Matching a wanted band gap within crystals of space group R3 that contain oxygen

Task: among 9 crystals of space group R3 that contain oxygen, find one whose band gap is 2.9 eV, within 0.1 eV. Candidates are computed one after another. We use LDA (VWN) in FLEUR MaX-R8.1. The structures used here come from a relaxation with PBE.

The mean atomic mass is known for all candidates. The table gives it.

```
candidate   mean atomic mass (u)
YAl2InO6                    35.4
AlGa2InO6                   37.7
NaTiAgWO6                   45.9
Sc2RuBiO6                   49.6
Li2HfMoO6                   38.4
Mg2TiSiO6                   22.1
ScAlGaBiO6                  44.7
AlGa3O6                     33.2
Mg2HfSiO6                   35.1
```

Among crystals of space group R3 that contain oxygen, a higher mean atomic mass mostly goes with a smaller band gap. Earlier results show this. We use it to pick the next candidate.

We start with NaTiAgWO6. The result is 1.7 eV.

This is too low. So a crystal with a lower mean atomic mass comes next. That is Li2HfMoO6, with a mean atomic mass of 38.4 u. It gives 2.4 eV.

The linear estimate from the last two results is a mean atomic mass of about 33.0 u. The closest remaining candidate is AlGa3O6, with 33.2 u. Its result is 2.9 eV.

This crystal is the one we were looking for. The search ends.